# Finding the pressure at which Ir (fcc) reaches a chosen density

Using VASP 6.6.1 with PBEsol, several runs were made to find the pressure at which Ir (fcc) has a density of 22.94 g/cm³, allowing a difference of 0.03 g/cm³. Calculations can only be carried out at the following settings: 0, 2.5, 5 and 10 GPa.

Starting at 0 GPa, the calculated value is 22.67 g/cm³. The current result is too low. From physics it is known that pressure raises the density. Following this, the next run used 5 GPa and gave 22.95 g/cm³. The result is within the tolerance, so the search is complete after two runs. If the runs are interpolated, the setting for exactly 22.94 g/cm³ comes out as about 4.82 GPa.